**ZrZnAl2N4 (Pm): setting the mean nearest-neighbour distance by pressure**

Calculations with PBEsol, run in VASP, are used to find the pressure at which ZrZnAl2N4 (Pm) has a mean nearest-neighbour distance of 1.9138 Å to within 0.0010 Å. The available settings are limited to 0, 3, 6 and 9 GPa.

At 0 GPa, the first result is 1.9237 Å. 6 GPa is chosen next because the value is too high and pressure usually brings the atoms closer together. It gives 1.9048 Å. By a linear estimate the target lies at about 3.1 GPa. The nearest setting is 3 GPa, and it returns 1.9140 Å. That meets the target of 1.9138 Å within the tolerance, and the search stops after three runs.